We search 12 sulfur-doped crystals for one with a substitution energy of -0.9 eV within 0.1 eV, calculating substitution energy with PET-MAD-S 1.6 in UPET 0.3.1 for one candidate at a time. Earlier calculations give the change in volume per atom of each candidate:

| candidate | crystal structure | defect | change in volume (%) |
|---|---|---|---|
| Zr2HfCN2 | P-3m1 | S-doped, cell of 24 atoms | 2.960 |
| Al2Ga3As2P3 | Cm | S-doped, cell of 30 atoms | -0.732 |
| ZrTe | WC type | S-doped, cell of 36 atoms | -1.408 |
| SrPdP | P6_3/mmc | S-doped, cell of 24 atoms | -0.251 |
| SiGe | Imm2 | S-doped, cell of 32 atoms | 0.015 |
| Ti4AlInC2 | P-6m2 | S-doped, cell of 32 atoms | 1.811 |
| Cu4BrCl3 | P3m1 | S-doped, cell of 32 atoms | 0.099 |
| Ga3Sb2As | P3m1 | S-doped, cell of 24 atoms | -1.722 |
| Ga3SbAs2 | P3m1 | S-doped, cell of 36 atoms | -1.269 |
| Hf4CN3 | Pm-3m | S-doped, cell of 32 atoms | 2.681 |
| Hf2Ti4C3N3 | C2 | S-doped, cell of 36 atoms | 2.691 |
| In2AsP | Cm | S-doped, cell of 24 atoms | 0.548 |

Among sulfur-doped crystals, previous calculations indicate that those with a larger change in volume per atom mostly have a higher substitution energy, which is used to select the next candidate. Starting with S-doped Ti4AlInC2, the substitution energy is -0.1 eV. This is above the target, so the next candidate has a smaller change in volume per atom: S-doped In2AsP, with a change in volume per atom of 0.548 %. It gives -0.5 eV. Linear estimate: change in volume per atom of about -0.715 %. Among the remaining candidates, S-doped Al2Ga3As2P3 (-0.732 %) is nearest and yields -0.7 eV. Since the result is too high, the next candidate has a smaller change in volume per atom. S-doped ZrTe, with -1.408 %, gives -1.0 eV. This is the crystal that was sought, and the search ends.